# Search over biaxial strain in the (001) plane for a wanted electronic permittivity of GeN2 (Pa-3)

At which biaxial strain in the (001) plane does the electronic permittivity of GeN2 (Pa-3) reach 6.69 within 0.01? Determined by calculations with r2SCAN+D3(BJ) in the unnamed plane-wave code. Only the settings 0, +0.5, +1 and +1.5 % are available for runs.

First run at 0 % gives 6.62. The first run used the extreme setting, and its value was too low, so only settings on one side remain. Next is +0.5 %, giving 6.69. The search is complete after two runs, as this result lies within tolerance.